**Finding the pressure that gave NaCl (zinc blende) a set band gap**

Aim of this series: the pressure giving NaCl (zinc blende) a band gap of 4.5 eV within 0.1 eV, found from runs with PBEsol in the unnamed plane-wave code. The runs were limited to -2, -1, 0, 0.9, 2.1, 4.5, 9, 15 and 30 GPa. No other settings were possible.

The series began at 0 GPa, with a result of 4.8 eV. Too high. With only one point the direction was not known, so a second run followed at 2.1 GPa, giving 5.0 eV. Fitting a straight line to the last two runs gave about -3.15 GPa. The closest setting on hand, -2 GPa, was run next and gave 4.5 eV. The result lay within the tolerance, so the search stopped there.